### A search of crystals of space group P6_3mc for a given Young's modulus

Which of the 13 crystals of space group P6_3mc has a Young's modulus of 116.6 GPa? A result within 4.0 GPa is accepted, and the Young's modulus is obtained for each candidate separately from MACE-MPA-0+D3(BJ) calculations in MACE 0.3.16.

The volume per atom of each candidate is known from earlier calculations and is listed in the table below.

| candidate | volume per atom (Å³) |
|---|---|
| TiSiC2 | 11.54 |
| ZnHgSe2 | 25.97 |
| MgZnSe2 | 24.49 |
| GaSe | 24.71 |
| WSeS | 19.46 |
| MoSeS | 18.81 |
| YScCO | 15.27 |
| MoTeSe | 22.37 |
| Cd4HgSe5 | 29.12 |
| YAlCO | 13.33 |
| NbAlC2 | 13.10 |
| NbTlC2 | 16.02 |
| HgZnTe2 | 31.79 |

For crystals of space group P6_3mc, earlier results indicate that the Young's modulus is mostly lower where the volume per atom is larger. This trend is used in choosing the next candidate.

1. A first calculation is made for HgZnTe2, giving 42.1 GPa.
2. A value below the target calls for a crystal with a smaller volume per atom. The choice falls on MoTeSe (22.37 Å³), which yields 67.8 GPa.
3. Since the result falls short of the target, the next candidate should have a smaller volume per atom. NbTlC2 is chosen (16.02 Å³), and 61.3 GPa is obtained.
4. Against expectation, NbTlC2 has taken the search further from the target. Thus the volume per atom alone does not decide the outcome, and further candidates must be tried. A value below the target calls for a crystal with a smaller volume per atom. The choice falls on TiSiC2 (11.54 Å³), which yields 148.4 GPa.
5. A straight line through the last two results puts the target at a volume per atom of about 13.18 Å³. Of the remaining candidates, NbAlC2 comes nearest (13.10 Å³), and it gives 117.7 GPa.

This crystal meets the target within the tolerance, and no further candidates are examined after five runs.